Calculations with r2SCAN in VASP are used to find out which pressure brings the lattice parameter c of Ge2Sb2Te3SeS (Cm) to 8.991 Å, to within 0.050 Å. No settings other than 0, 2, 4 and 8 GPa can be used in the calculations.

Starting at 0 GPa, the calculated value is 9.595 Å.

Because pressure usually shortens the lattice parameters, and the value at this point is too high, it makes sense to move to 4 GPa. This run gave 9.139 Å.

The change went the right way without reaching the target. Going further, to 8 GPa, gives 8.904 Å.

The target of 8.991 Å lies between the results for 4 GPa and 8 GPa, which are neighbouring settings, but neither result is within the tolerance. The closest is 8 GPa, with 8.904 Å. A straight line between the two results reaches the target at about 6.5 GPa.